The question is at which pressure the volume per atom of Si3N4 (P31c) reaches 10.777 Å³, within 0.010 Å³. We answer it with PBE calculations in GPAW. The set of possible runs is limited to 0, 1.5, 3 and 6 GPa.

So first we try 1.5 GPa. That gives 10.706 Å³.
The current value is too low. It is known that pressure lowers the volume per atom. Following that, the next setting is 0 GPa, with a result of 10.778 Å³.
That is within the tolerance, so the search ends here, after two runs.